**Locating a target substitution energy among germanium-doped crystals**

Among 13 germanium-doped crystals, one with a substitution energy of 0.73 eV to within 0.04 eV is sought. Each candidate in turn is calculated with PBE+D3(BJ) in VASP 6.6.1. The change in volume per atom of every candidate is known from previous calculations and is collected in the following table.

```
candidate    crystal structure                                                                 defect  change in volume (%)
In4Se3S                   P3m1                                             Ge-doped, cell of 32 atoms                  -0.3
Si3N4                   P6_3/m                                             Ge-doped, cell of 28 atoms                   6.3
GaInSeS                   P3m1                                             Ge-doped, cell of 32 atoms                   0.8
InSe                  P6_3/mmc                                             Ge-doped, cell of 32 atoms                  -0.5
Sb2AsS2                   C2/m                                             Ge-doped, cell of 30 atoms                  -0.1
TaBiS4                   P-6m2                                             Ge-doped, cell of 24 atoms                  -2.4
Al2SeS                     R3m                                             Ge-doped, cell of 28 atoms                  -1.3
Al3Tl3TeSe5                 Cm                                             Ge-doped, cell of 36 atoms                   0.3
Sn2SeS3                   P3m1                                             Ge-doped, cell of 24 atoms                  -1.7
Al4TeSeS2                 P3m1                                             Ge-doped, cell of 32 atoms                  -1.2
BiSbS2I2                Pmc2_1                                             Ge-doped, cell of 24 atoms                  -1.2
Al4TeSe2S                 P3m1  Ge-doped, +0.75% biaxial strain in the (0001) plane, cell of 32 atoms                  -0.3
GaInS2                     R3m                                             Ge-doped, cell of 28 atoms                   0.9
```

For germanium-doped crystals, previous results indicate that the substitution energy is mostly higher where the change in volume per atom is larger. The search uses this to select candidates.

The calculation for the first candidate, Ge-doped InSe, yields 1.24 eV. This is too high, so a crystal with a smaller change in volume per atom comes next: Ge-doped Al4TeSeS2, with a change in volume per atom of -1.2 %. It gives 0.93 eV. A straight line through the last two results suggests a change in volume per atom near -1.7 %. Ge-doped Sn2SeS3, at -1.7 %, is the nearest remaining candidate and yields 0.73 eV. The value matches 0.73 eV within the tolerance, so this is the crystal sought.